# Crystals that contain aluminium: selection by formation energy

Goal: among 15 crystals that contain aluminium, find one with a formation energy of -0.435 eV/atom, within 0.070 eV/atom. Formation energy is calculated one candidate at a time with PET-OMat-S in UPET. For each candidate, mean nearest-neighbour distance is already known from earlier calculations:

```
candidate            mean nearest-neighbour distance (Å)
Hf4AlN3 (P6_3/mmc)                                 2.336
MnAlGa2 (Heusler)                                  2.783
AlGa3As3N (Pmm2)                                   2.304
Ti2AlN3 (C2/m)                                     2.048
AlGa2 (I4/mmm)                                     2.908
TiTaAl10 (P312)                                    2.802
MnAlRu2 (Heusler)                                  2.581
Al3GaP2N2 (Pm)                                     2.046
Al3Cu2Ag (Fmm2)                                    2.536
Al2CoNi (Pmn2_1)                                   2.422
Ba3Hf3Al2C2 (P-4m2)                                2.627
AlIn2PN2 (Pm)                                      2.131
TiAl2Co (R3m)                                      2.580
Sc4AlGaN6 (Cmmm)                                   2.132
AlGa3As2P2 (Fmm2)                                  2.417
```

Among crystals that contain aluminium, earlier results link a larger mean nearest-neighbour distance to a higher formation energy in most cases. The search uses this to pick the next candidate.

Starting with TiTaAl10, the formation energy comes out as -0.182 eV/atom. This is too high, so a crystal with a smaller mean nearest-neighbour distance comes next: Ba3Hf3Al2C2, whose mean nearest-neighbour distance is 2.627 Å. It gives 0.297 eV/atom. The result for Ba3Hf3Al2C2 moved away from the target, against the rule of thumb. Mean nearest-neighbour distance is not all that counts. Result too high. Next candidate Hf4AlN3, mean nearest-neighbour distance 2.336 Å, smaller than before. Result -1.469 eV/atom. Straight-line estimate for mean nearest-neighbour distance: 2.506 Å. Of the remaining crystals, Al3Cu2Ag (2.536 Å) comes closest. Result -0.081 eV/atom. The last two points, joined by a straight line, reach the target at mean nearest-neighbour distance ≈ 2.485 Å. Next Al2CoNi (2.422 Å): -0.316 eV/atom. Line through the last two results: mean nearest-neighbour distance ≈ 2.364 Å. Nearest candidate left is AlGa3As2P2 at 2.417 Å. It gives -0.411 eV/atom. That matches the target of -0.435 eV/atom, so this crystal is the answer. Search closed after six runs.